The task: find the strain along [1-100] under uniaxial stress at which TaNbCN (P3m1) has a density of 11.373 g/cm³, give or take 0.005 g/cm³. Calculations with PET-OMAD-S, run in UPET 0.3.1, will answer it. Before you choose, check which settings are available. The calculations exist only for -0.5, 0, +0.5 and +1 %.

As a first run, we take +1 %. This gives 11.282 g/cm³.

So far the value is too low. Since stretching a crystal usually lowers its density, the next setting should lie on the side this points to, so we try 0 %. It gives 11.346 g/cm³.

Using a straight line through the two latest results, the estimate is about -0.42 %. The closest setting we can use is -0.5 %, and it yields 11.374 g/cm³.

Here the result matches the target of 11.373 g/cm³ within the tolerance, and the search ends.